Using PET-MAD-S 1.6 in UPET 0.3.1, we will search for the biaxial strain in the (0001) plane at which the density of SiGe2Sn (R3m) comes to 4.922 g/cm³, allowing a deviation of 0.010 g/cm³. Keep in mind that runs can only be done at the following settings: -3, -2, -1 and 0 %.

Starting at 0 %, the result is 4.848 g/cm³.
So far the value is too low. Since stretching a crystal usually lowers its density, the next setting should lie on the side this points to, so we try -1 %. It gives 4.918 g/cm³.
Since this lies within the tolerance, no further runs are needed.